Which of these 16 crystals of four elements has a formation energy of −1.54 eV/atom, within 0.10 eV/atom? We calculate the formation energy for one candidate at a time, using PBE in SIESTA. From earlier calculations we already know the volume per atom of each candidate. Here they are:

```
candidate   structure  volume per atom (Å³)
Nb3AlCuMo3         R3                16.145
Zr2TiNbN4        Cmmm                11.283
Zr2TaC2N        P-3m1                12.127
Ba2NbSnO6      P4/mmm                15.082
TaNbMoP3         Amm2                15.544
ZnIn2SnO4       P-3m1                16.839
ZrSnPb2O6       Fm-3m                14.481
Sr3HfSn2O9     P4/mmm                14.220
CuAgPtIr         P3m1                15.051
TiNiWMo         F-43m                14.816
Ta3GeSnC3         R3m                16.609
SrCaRe2Bi4       P4mm                27.360
SrHf2PbO6        P4mm                14.396
TiNbVN3          Imm2                 9.881
KYZn6P5          I4mm                19.327
Al3Ga3P5N          Cm                19.423
```

Here is a helpful pattern from earlier results: among crystals of four elements, the volume per atom and the formation energy mostly rise together. So we let the volume per atom guide our choice.

1. For ZnIn2SnO4, the first one we try, the formation energy is −1.03 eV/atom.
2. We are above the target, which points to a smaller volume per atom. The next candidate is CuAgPtIr, with a volume per atom of 15.051 Å³, and it gives 0.16 eV/atom.
3. The value for CuAgPtIr went the wrong way, even though its volume per atom suggested otherwise. So the volume per atom is not all that counts, and we continue. We are above the target, which points to a smaller volume per atom. The next candidate is TiNbVN3, with a volume per atom of 9.881 Å³, and it gives −1.48 eV/atom.

This is the one we were after, with the target of −1.54 eV/atom met, and the search ends after three runs.